### Searching crystals that contain yttrium for a given band gap

The band gap is to be 2.784 eV, within 0.200 eV, for one of 11 crystals that contain yttrium. Candidates are calculated singly with r2SCAN, using VASP. We begin with the formation energy of each candidate, known from earlier calculations.

```
candidate  structure  formation energy (eV/atom)
Y5Sn3       P6_3/mcm                     −0.8935
Y2O3            Pccn                     −3.7573
Y2HfTiO7          Cm                     −3.7220
YSc3Al2O9       P3m1                     −3.3722
Na3YMgSe4      P-43m                     −1.3506
Y3Ga4N7         C2/m                     −0.9031
YScAl2O6      P2_1/c                     −3.4192
LaY2AlO6      Pmn2_1                     −3.5206
Y2Si2O7         C2/m                     −3.5555
LiYO2       P6_3/mmc                     −3.1191
YInP2         P4/mmm                     −0.8997
```

We are guided by earlier results for crystals that contain yttrium: where the formation energy is higher, the band gap is mostly smaller. The calculation for Y2HfTiO7, taken first, gives 3.205 eV. Above target, so the next candidate has a higher formation energy. This is YSc3Al2O9, at −3.3722 eV/atom, giving 3.267 eV. For YSc3Al2O9 the value moved the wrong way, so the formation energy is clearly not the only factor. The search carries on. Since the value exceeds the target, we choose a higher formation energy: LiYO2 (−3.1191 eV/atom), which gives 3.890 eV. LiYO2 does not follow the rule of thumb: its result lies further from the target. Other factors besides the formation energy matter, and we continue. Since the value exceeds the target, we choose a higher formation energy: Y3Ga4N7 (−0.9031 eV/atom), which gives 2.000 eV. Since the value falls short of the target, we choose a lower formation energy: Na3YMgSe4 (−1.3506 eV/atom), which gives 2.746 eV. That is close enough to the target, so this crystal is the answer.